**Selecting from crystals that contain oxygen by minimum direct gap**

Our target is a minimum direct gap of 1.33 eV, with a tolerance of 0.20 eV, somewhere among 15 crystals that contain oxygen. We calculate the candidates one by one with PBE in ABINIT. Before these calculations, the structures had been relaxed with PBEsol. The following table gives the known mean atomic mass of each candidate.

| candidate | structure | mean atomic mass (u) |
|---|---|---|
| YAl3O6 | R-3 | 27 |
| KTaO3 | cubic perovskite | 54 |
| Ga2PbO4 | Ama2 | 59 |
| HfSnO4 | Cmmm | 60 |
| LaAl2BiO6 | R32 | 50 |
| LuVO4 | I4_1/amd | 48 |
| Sc2O3 | R-3c | 28 |
| Ba3P2O8 | R-3m | 46 |
| SiO2 | C222_1 | 20 |
| CsAgO | Cmcm | 86 |
| SnO2 | P4_2/mnm | 50 |
| SrTiO3 | I4/mcm | 37 |
| Y3AlO6 | Cm | 39 |
| Ba2ScTaO6 | P4/mmm | 60 |
| ZnCO3 | R-3c | 25 |

Among crystals that contain oxygen, a higher mean atomic mass has mostly gone with a smaller minimum direct gap in earlier results, and the search uses this to choose the next candidate.

We start with Sc2O3, which gives 4.33 eV. The result is above the target. We move to a crystal with a higher mean atomic mass, HfSnO4 at 60 u, and obtain 2.36 eV. That is too high, so the next candidate has a higher mean atomic mass: CsAgO, with 86 u. It gives 1.46 eV. Since this matches 1.33 eV within the tolerance, the search ends with this crystal.